Goal: find which of 13 crystals of space group P4mm has a Debye temperature of 462.7 K, within 9.0 K. We calculate the Debye temperature one candidate at a time with PBEsol in the unnamed plane-wave code.

The volumes per atom of the candidates come from earlier calculations and are listed below.

```
candidate  volume per atom (Å³)
TaCuW2                   15.146
Hf2TaWN2                 13.995
TiNbPtRu                 15.240
ZrTi2TaN4                10.291
TaAl3Ru2                 14.288
TiAlNiRh                 13.197
NbPtIrRu                 14.934
W2Si3Ge                  13.742
Ti2TaWN2                 12.026
Ta2SeSN2                 13.115
TiCuRuW                  14.086
Al3NiCuRu                12.649
NbGaRhRu                 14.436
```

Within crystals of space group P4mm, earlier results show that a larger volume per atom mostly means a lower Debye temperature. The search relies on this rule for these crystals only. Starting candidate NbGaRhRu. Result: 373.5 K. The result lies below the target. Next is Ta2SeSN2, whose volume per atom is smaller (13.115 Å³), and it yields 346.1 K. The result for Ta2SeSN2 moves away from the target, against the rule of thumb. So the volume per atom is not all that counts, and we continue. We need a higher value and turn to Ti2TaWN2, with a smaller volume per atom of 12.026 Å³. It returns 458.3 K. This is the crystal we want, and the search ends.